# Which of the films that contain silicon has the wanted electron affinity

Here we look for a crystal among 11 films that contain silicon with an electron affinity of 3.282 eV, within 0.100 eV, calculating the electron affinity with r2SCAN in VASP 6.6.1 candidate by candidate.

The table below lists the band gap of each candidate, taken from earlier calculations.

```
candidate       crystal structure                             film  band gap (eV)
Li2SiO3(110)               Cmc2_1                            4.7 Å            4.5
Si2Ge(11-20)                 P3m1                  7.8 Å, H-capped            1.5
Si3H(111)                       –  9 Å, H-capped, H at the surface            1.3
Y2Si2O7(010)               P2_1/c                            5.4 Å            4.3
Rb2SiF6(110)                Fm-3m                            6.1 Å            7.7
ZrSiO4(110)              I4_1/amd                            4.7 Å            4.4
SiSn(10-10)                 P-3m1                  3.7 Å, H-capped            1.8
CaLi2SiO4(100)              I-42m                            5.0 Å            4.0
SiO2(0001)                 P3_221                            5.5 Å            4.2
Cu2SiSeS2(010)               Imm2                           22.0 Å            0.6
SiC(10-10)               wurtzite                 13.3 Å, H-capped            3.0
```

The choice here is guided by earlier results for films that contain silicon, where a larger band gap has mostly come with a smaller electron affinity. The first candidate is CaLi2SiO4(100), and its electron affinity comes out as 2.823 eV. Since the result is below the target, a crystal with a smaller band gap comes next. SiC(10-10), at 3.0 eV, gives 2.111 eV. Against the rule of thumb, SiC(10-10) ends up further from the target. Clearly the band gap is not the only thing that matters here, so the search continues. Since the result is below the target, a crystal with a smaller band gap comes next. Cu2SiSeS2(010), at 0.6 eV, gives 4.092 eV. The last two results, joined by a straight line, suggest a band gap of about 1.6 eV. Next is therefore Si2Ge(11-20), at 1.5 eV, the nearest remaining candidate, giving 3.309 eV. The result falls within the tolerance, so this crystal is the answer and no more candidates need checking.